At which pressure does the lattice parameter b of HfPtTe4 (P2/m) reach 3.950 Å, to within 0.003 Å? Calculations with r2SCAN+D3(BJ) in the unnamed code answer this. The available settings are 0, 1, 2 and 4 GPa, and no others.

Starting at 0 GPa, the value comes out at 4.005 Å. 2 GPa is tried next because the value so far is too high and pressure usually shortens the lattice parameters. The result is 3.979 Å. A straight line through the last two runs reaches the target at about 4.2 GPa. The nearest available setting, 4 GPa, gives 3.951 Å. This is close enough, and the search ends.